Below, 12 crystals that contain copper are examined one at a time until one has an elastic constant C12 within 6.0 GPa of 70.8 GPa. Each elastic constant C12 is calculated with PBEsol in the unnamed plane-wave code. We already have the formation energy of every candidate from earlier calculations. These values are:

| candidate | structure | formation energy (eV/atom) |
|---|---|---|
| AlCuWMo | F-43m | 0.18 |
| Ga2CuAgSe4 | I-4 | -0.43 |
| Nb4Cu3 | P6/mmm | 0.01 |
| NaCuSi | P6_3/mmc | 0.19 |
| TiCuAgW | P4mm | 0.12 |
| NbCuPtRu | P4mm | -0.29 |
| Lu4Zn2CuIr | R-3m | -0.49 |
| Cu2Ir | CdI2 type | 0.08 |
| Be2AlCuS4 | I-42m | -0.95 |
| Ti2Al2Cu2PtIr | P-4m2 | -0.69 |
| GaCuHg2Te4 | I-4 | -0.19 |
| CuAgI2 | P3m1 | -0.30 |

For crystals that contain copper, earlier results suggest that a higher formation energy usually comes with a higher elastic constant C12, and the search follows this.

1. First we calculate Ti2Al2Cu2PtIr, which gives 92.5 GPa.
2. Since the result exceeds the target, the next choice is Be2AlCuS4, whose formation energy of -0.95 eV/atom is lower. It yields 68.8 GPa.

This crystal meets the target of 70.8 GPa, and the search stops after two runs.